### Finding the share of Cd replaced by Zn that gives LiCdAs (half-Heusler) a chosen mean nearest-neighbour distance

We want to find the share of Cd replaced by Zn at which LiCdAs (half-Heusler) has a mean nearest-neighbour distance of 2.584 Å, give or take 0.005 Å. To find it, we run PBE calculations in GPAW. The available settings are limited to 0, 25, 50, 75 and 100 %.

We start at 25 % and get 2.669 Å. Too high so far. To see which way the value moves, we make a second run at 75 %, which gives 2.599 Å. The last step went the right way but not far enough, so we go on to 100 %. It gives 2.587 Å. The result is close enough to the target, so we are done after three runs.